# Search over biaxial strain in the (010) plane for a target mean nearest-neighbour distance in MnZnS2 (Cm)

The search described below seeks the biaxial strain in the (010) plane at which MnZnS2 (Cm) has a mean nearest-neighbour distance of 2.2909 Å, within 0.0010 Å, with every run done with PBEsol in VASP. Runs are available at -1.5, -0.75, 0, +0.75 and +1.5 % and at no other settings, which means the setting in question can only be one of these.

The initial run is made at 0 % and gives 2.3057 Å. It is known that stretching a crystal usually moves its atoms apart. With the current value too high, this pointed the search toward -0.75 %, and the run there gave 2.2984 Å.

A straight line through the last two runs reaches the target at about -1.52 %, so the nearest available setting, -1.5 %, is taken next and gives 2.2912 Å. This satisfies the tolerance, and the search is complete.